Finding the pressure that gives SrAgOF (P4/nmm) a chosen band gap

We want the pressure that brings the band gap of SrAgOF (P4/nmm) to 0.491 eV, to within 0.010 eV. Calculations with PBE in VASP are used to find it. The workflow can run calculations only at 0, 2, 4 and 8 GPa.

The search begins with a run at 0 GPa, which gives 0.377 eV. Since the first run already sat at one end of the range and fell short, the search can only continue in one direction. The next run uses 2 GPa and returns 0.417 eV. From a straight line through the last two points, the target should lie near 5.7 GPa. The nearest setting we can use is 4 GPa, and it gives 0.455 eV. We moved in the right direction but are not there yet. Going further, to 8 GPa, gives 0.522 eV. The target of 0.491 eV lies between the results for 4 GPa and 8 GPa, which are neighbouring settings, but neither result is within the tolerance. The closer of the two is 8 GPa, with 0.522 eV. A straight line between the two results reaches the target at about 6.1 GPa.